## A search over pressure for a chosen lattice parameter c of Se (C2/m)

To find the pressure at which Se (C2/m) had a lattice parameter c of 5.180 Å, within 0.002 Å, a series of r2SCAN calculations was run in VASP. Runs were possible at 0, 1.5, 3, 4.5 and 6 GPa and at no intermediate or further settings.

The first value obtained, at 0 GPa, was 5.199 Å.

The result up to this point had been too high. As pressure usually shortens the lattice parameters, 1.5 GPa lay on the side that should correct this, and it gave 5.192 Å.

A linear estimate from the last two runs put the target at about 4.1 GPa, so the next run was made at the nearest available setting, 4.5 GPa. It gave 5.179 Å.

The result lay within the tolerance of the target, so the search for 5.180 Å was complete after three runs.